We ask at which biaxial strain in the (010) plane the Fermi velocity of TiSi (Cmmm) reaches 4.34 ×10⁵ m/s, within 0.01 ×10⁵ m/s. We answer this with PBE calculations in CP2K. Calculations are available only at -1, -0.5, 0, +0.5 and +1 %.

Our first run uses 0 % and returns 4.24 ×10⁵ m/s. This is below the target. We probe a second setting, +0.5 %, to find the trend. The result is 4.28 ×10⁵ m/s.

A linear estimate places the target near +1.25 %. The closest available setting is +1 %. The run gives 4.33 ×10⁵ m/s. The target, 4.34 ×10⁵ m/s, is thus met within the tolerance. In total the search took three runs.